For LiF (wurtzite) I looked for the biaxial strain in the (0001) plane that gives a strain normal to the plane of -1.3 %, accepting a deviation of up to 0.3 %. The calculations were done with PBEsol in Quantum ESPRESSO 7.5. Only the following settings can be run: -2, -1, +1 and +2 %.

The first run, at -1 %, gives 1.2 %.

The value so far is too high. Since a crystal that is stretched in a plane usually gets thinner across it, I moved to +1 %, which gave -1.4 %.

That is within tolerance, so I stopped there.